Here the question was which of 12 crystals of space group Fd-3m reaches a maximum zone-centre phonon frequency without LO shift of 216.71 cm⁻¹, to within 20.00 cm⁻¹. The candidates were done one after another with SevenNet-0 in SevenNet. We already have the volume per atom of each candidate from previous calculations. They are:

| candidate | volume per atom (Å³) |
|---|---|
| Pb2P2O7 | 11.64 |
| Ge3As4 | 23.01 |
| Os2As2O7 | 11.82 |
| Y2Si2O7 | 10.37 |
| Hf2Sb2O7 | 13.60 |
| Sc2Zr2O7 | 12.48 |
| Si3Sb4 | 26.44 |
| LiTe2O6 | 15.72 |
| Zn3O4 | 11.19 |
| Pb2As2O7 | 13.05 |
| CsMo2Se6 | 31.37 |
| Sc2Os2O7 | 11.25 |

Among crystals of space group Fd-3m, a larger volume per atom has mostly gone with a lower maximum zone-centre phonon frequency without LO shift in earlier results. I used that to guide the choice.

For the first run I took Pb2P2O7, and the result is 605.32 cm⁻¹. That is too high, so the next candidate should have a larger volume per atom: Si3Sb4, with a volume per atom of 26.44 Å³. It gives 278.09 cm⁻¹. The last two results, joined by a straight line, reach the target at a volume per atom near 29.22 Å³. CsMo2Se6 is the nearest remaining candidate, at 31.37 Å³, and comes out at 201.48 cm⁻¹. This crystal is the answer, since its result is within the tolerance of the target.